**Search over share of Cu replaced by Ag for a prescribed density of TaCu3Te2S2 (Cmm2)**

At which share of Cu replaced by Ag does the density of TaCu3Te2S2 (Cmm2) come to 5.5 g/cm³ within 0.1 g/cm³? This was determined from a series of PET-OMat-S calculations performed with UPET 0.3.1. Runs are available at 0, 33.3, 66.7 and 100 % and at no other settings.

Starting at 0 %, we obtain 6.0 g/cm³.

Since the first run was made at an extreme setting and the value obtained was too high, the remaining settings all lie on one side. Of these, 33.3 % is the next, and it gives 5.9 g/cm³.

The change is in the correct direction but too small. A run at 66.7 %, further along, gives 5.7 g/cm³.

The previous step fell short of the target while moving the right way. The next setting, 100 %, gives 5.5 g/cm³.

This lies within the tolerance, and the search ends here.

A full record of the runs, in the order in which they were made, is given below.

| share replaced (%) | density (g/cm³) |
|---|---|
| 0 | 6.0 |
| 33.3 | 5.9 |
| 66.7 | 5.7 |
| 100 | 5.5 |